## On the biaxial strain in the (010) plane at which Al3In3As2P4 (Cm) attains a set minimum direct gap

The biaxial strain in the (010) plane is to be found at which Al3In3As2P4 (Cm) has a minimum direct gap of 2.211 eV, within 0.010 eV. Calculations are done with HSE06@PBE in GPAW. Relaxation of the structures was done earlier, with PBEsol, a different method. Only the settings -0.8, 0, +0.8 and +1.6 % can be used for runs.

The search begins at 0 %, which gives 2.183 eV.

This is too low. With one run, the direction is not yet known, so a second run is made at +0.8 %, giving 2.056 eV.

The direction was wrong. A run on the other side, at -0.8 %, gives 2.211 eV.

This is close enough to the target. The search was completed in three runs.